We look among 11 crystals of space group Pmm2 that contain sulfur for one with a density of 3.5 g/cm³, within 0.2 g/cm³. The density is calculated with SevenNet-l3i5 in SevenNet, one candidate after another. As a guide, the following table lists the known mean atomic mass of each candidate.

| candidate | mean atomic mass (u) |
|---|---|
| Na4Mg2SeS3 | 31.6 |
| NaLiMn2S4 | 33.5 |
| Cd4Te3S | 108.1 |
| BeCdSeS | 58.1 |
| Pb4Te2SeS | 149.4 |
| TiPbSO2 | 63.8 |
| Ge4Te2SeS | 82.1 |
| Zn3HgTe3S | 101.4 |
| MnBeSeS | 43.7 |
| Sn8Te3Se3S2 | 102.1 |
| GePb3Te2SeS | 132.6 |

We know from earlier results that, within crystals of space group Pmm2 that contain sulfur, a higher mean atomic mass usually comes with a higher density, and we let this guide the choice.

For Sn8Te3Se3S2, the first candidate, the calculation yields 5.8 g/cm³.

This is too high, so the next candidate should have a lower mean atomic mass. We take MnBeSeS, with a mean atomic mass of 43.7 u, and obtain 3.6 g/cm³.

With this value inside the tolerance, the search is complete after two runs, and this crystal is the one sought.